### Tuning the minimum direct gap of ZnSnS2 (R3m) by number of layers

Question: at which number of layers does the minimum direct gap of ZnSnS2 (R3m) reach 2.7 eV, within 0.1 eV? The answer is obtained from GLLB-SC calculations in GPAW. All structures had been relaxed with rev-vdW-DF2 before these calculations. Calculations are available only at 1, 2, 3 and 4 layers.

At 3 layers, the calculation yields 2.4 eV. The result lies below the target. To find out which way the value moves, a run at 1 layer is made, giving 3.3 eV.

The target is bracketed by the runs at 1 layer and 3 layers. A run at 2 layers, in between, yields 2.7 eV. This meets the target within the tolerance. No further runs were made.